Target: a uniaxial stress of 3.395 GPa for W2C (Pbcn), with a tolerance of 0.700 GPa. We vary the strain along [001] under uniaxial stress and calculate each case with PBEsol in the unnamed plane-wave code. The settings we can actually compute are -1.6, -0.8, +0.8 and +1.6 %, and no others.

Run one, at -1.6 %: -6.612 GPa.

So far the result is too low. The physics helps here: more stretching needs more tensile stress. Following that, we run +0.8 % and obtain 3.285 GPa.

The result matches 3.395 GPa within the tolerance, which ends the search after two runs.